# Search over strain along [1-100] under uniaxial stress for the transverse strain of TiNiO3 (R-3)

Which strain along [1-100] under uniaxial stress brings the transverse strain of TiNiO3 (R-3) to -0.78 %, within 0.08 %? PET-OMat-S calculations in UPET are made at several settings to find out. The available settings are limited to -2.4, -1.2, +1.2 and +2.4 %.

A first calculation at -1.2 % yields 0.40 %. So far the value was too high. The next setting, +2.4 %, lies on the side indicated by the fact that a crystal that is stretched in one direction usually shrinks across it. Its result was -0.77 %. This lies within the tolerance of the target, so the search ends.